**CeYCo6B4 (P6/mmm) with the biaxial strain in the (0001) plane varied to match a required density of states near the Fermi level**

Task: find the biaxial strain in the (0001) plane that gave CeYCo6B4 (P6/mmm) a density of states near the Fermi level of 0.685 states/eV per atom, to within 0.006 states/eV per atom. The calculations were done with PBEsol in the unnamed code. Calculations were limited to the settings -3, -1.5, 0, +1.5 and +3 %.

We began at 0 % and obtained 0.584 states/eV per atom. Too low, but one run alone did not reveal which way to move. A run at -3 % followed and gave 0.560 states/eV per atom.

The direction had been wrong. A run at +1.5 %, on the other side, gave 0.627 states/eV per atom. That step moved in the right direction but fell short, so we went on to +3 % and obtained 0.686 states/eV per atom. This fell within the tolerance, so the search was complete after four runs.